In this exercise we look for the strain along [110] under uniaxial stress at which CuPt7 (Fm-3m) has a transverse strain of 0.189 %, within 0.040 %. The calculations are done with PET-OMAD-S in UPET. Runs are available only at -1, -0.5, +0.5 and +1 %, and no intermediate settings may be used.

At -1 %, the starting point, the result is 0.373 %. At this stage the value is too high. It is known that a crystal that is stretched in one direction usually shrinks across it, and so the setting +0.5 % should bring the value closer to the target. The run gives -0.185 %. The straight line through the two latest runs meets the target at about -0.51 %. Taking the nearest available setting, -0.5 %, we find 0.190 %. Since this is close enough to the target of 0.189 %, no further runs are needed.